# A crystal with a chosen net spin moment per atom among films that contain iron

Here is how I searched the 11 films that contain iron for one with a net spin moment per atom of 1.40 μB, to within 0.04 μB. Each net spin moment per atom was calculated separately with WC in GPAW. For the structures, I took the ones previously relaxed with PBEsol. The table below lists the density of states near the Fermi level of each candidate, taken from earlier calculations.

| candidate | crystal structure | film | DOS within 0.2 eV of the Fermi level (states/eV per atom) |
|---|---|---|---|
| Fe2As(100) | P4/nmm | 7.1 Å | 1.11 |
| FeCoB(010) | Ima2 | 5.0 Å | 0.90 |
| FeCo2Ru(110) | – | 8 Å, Ru at the surface | 1.04 |
| Fe2O3(0001) | R-3c | 6.6 Å | 0.81 |
| FeB4(010) | Pnnm | 7.9 Å | 0.33 |
| Fe5Co3Ru2(110) | – | 10 Å, Ru at the surface | 1.06 |
| MnFeSeS(11-20) | R3m | 5.2 Å | 0.76 |
| FeRu2Sn(110) | Heusler | 8.7 Å | 1.04 |
| Fe3Ni5Ru2(110) | – | 9 Å, Ru at the surface | 1.35 |
| FeCo(010) | – | 12 Å, Fe at the surface | 0.96 |
| TiFeRu2(110) | – | 9 Å, Fe at the surface | 0.80 |

Since earlier results for films that contain iron show that a higher density of states near the Fermi level mostly comes with a larger net spin moment per atom, I let this guide the choice. The first candidate was FeB4(010), with a net spin moment per atom of 0.05 μB. Since the result was below the target, I moved to FeCoB(010), with a higher density of states near the Fermi level of 0.90 states/eV per atom, and got 1.03 μB. A straight line through the last two results puts the target at a density of states near the Fermi level of about 1.12 states/eV per atom. Of the crystals left, Fe2As(100) comes nearest, at 1.11 states/eV per atom, and it gave 1.41 μB. This is therefore the crystal the search was meant to find, reached after three runs.